## Biaxial strain in the (100) plane required for a given minimum direct gap of La2ScAlO6 (C2/m)

This entry determines the biaxial strain in the (100) plane at which the minimum direct gap of La2ScAlO6 (C2/m) reaches 5.7 eV, within 0.1 eV, using HSE06 calculations in VASP. All structures were first relaxed with r2SCAN. The data cover the settings -1.5, 0, +1.5 and +3 % and no others.

The search begins at 0 %, with a result of 5.5 eV.

Since one run cannot show the direction, a second is made at −1.5 % after this low value. It returns 5.7 eV.

With that, the result lies within the tolerance, and the search stops after two runs.